Finding a crystal with a given elastic constant C11 among crystals that contain tin

Here we search for an elastic constant C11 of 77.11 GPa, within 8.00 GPa, among 17 crystals that contain tin. Candidates are calculated one at a time with SevenNet-0 in SevenNet 0.13.0.

The following table shows the volume per atom for all candidates, known from earlier calculations.

| candidate | structure | volume per atom (Å³) |
|---|---|---|
| Sr2ZrSnO6 | P4mm | 14.4 |
| Mn6InSnC2 | P4/mmm | 12.0 |
| MgAg4Sn | F-43m | 20.5 |
| CoAu5Sn6 | P-3m1 | 22.6 |
| V6SnSb | Pm-3 | 15.2 |
| Ge3Sn5 | P-43m | 31.8 |
| Si7Ge3Sn2 | P3m1 | 23.3 |
| ZnCdGeSnO6 | R3 | 12.7 |
| MgHfZnSnO6 | R3 | 11.7 |
| SnO2 | P4_2/mnm | 12.6 |
| Ca2IrSnO6 | P4/mmm | 13.0 |
| SnSiO4 | P-3m1 | 22.5 |
| Ba2Sn3PbO9 | P4/mmm | 14.5 |
| SnPb3S4 | P4/mmm | 26.6 |
| Gd2AuSn4 | P-4m2 | 26.9 |
| Ni2CuAg3Sn2 | P-4m2 | 16.2 |
| Si3Sn | R3m | 23.5 |

Among crystals that contain tin, earlier results show the elastic constant C11 mostly falling as the volume per atom rises: a larger volume per atom usually means a lower elastic constant C11. This guides the search.

We start with Si3Sn. Its elastic constant C11 is 104.87 GPa.

The value is too high, so we choose SnPb3S4, which has a larger volume per atom of 26.6 Å³. The calculation gives 78.59 GPa.

That is close enough: SnPb3S4 gives 78.59 GPa. The search is finished after two runs.